A crystal with a band gap of 1.821 eV, within 0.100 eV, is sought among 10 crystals of space group C2/m. One candidate at a time is calculated with PW91 in GPAW. The structures were not relaxed with the method used here but with PBE. The candidates and their known mean atomic masses are listed below.

```
candidate	mean atomic mass (u)
Co2NiPdPt2	112.19
BaZnPdAs2	91.79
Pb2TeS	143.51
AlBiO3	56.79
Pd3BiSbSe2	115.42
Li2AlGaO4	21.82
AlGaS3	38.58
Hf3SiO8	57.63
SiGe3O8	31.16
SnPb5Se2S4	120.07
```

Earlier results for crystals of space group C2/m show that those with a higher mean atomic mass mostly have a smaller band gap. This guides the choice among the candidates.

The first candidate is AlBiO3, with a band gap of 1.419 eV. The value lies below the target. The next choice is AlGaS3, with a lower mean atomic mass of 38.58 u. It gives 1.190 eV. Against expectation, the result for AlGaS3 is further from the target. The mean atomic mass gives only a rough guide. Since the value is too low, Li2AlGaO4 is taken next for its lower mean atomic mass of 21.82 u. The result is 4.578 eV. Drawing a straight line through the last two results gives a mean atomic mass near 35.46 u. SiGe3O8, with a mean atomic mass of 31.16 u, is the nearest candidate left and yields 1.869 eV. This crystal is the one that was sought. Its value matches the target of 1.821 eV within the tolerance.